This section asks what biaxial strain in the (001) plane brings the density of TaMo2 (Fmmm) to 12.33 g/cm³. A tolerance of 0.01 g/cm³ applies, and the calculations use MACE-MPA-0 in MACE 0.3.16. The accessible settings are limited to -0.75, 0, +0.75 and +1.5 %.

The initial run is made at 0 % and gives 12.51 g/cm³. Because stretching a crystal usually lowers its density, the search can respond to a value that is too high in a definite way. It continues with +0.75 %. That run gives 12.42 g/cm³.

The last two runs define a straight line that meets the target at roughly +1.50 %. The setting +1.5 % lies closest to this. It gives 12.33 g/cm³. This meets the target of 12.33 g/cm³ within the tolerance. Three runs were needed in total.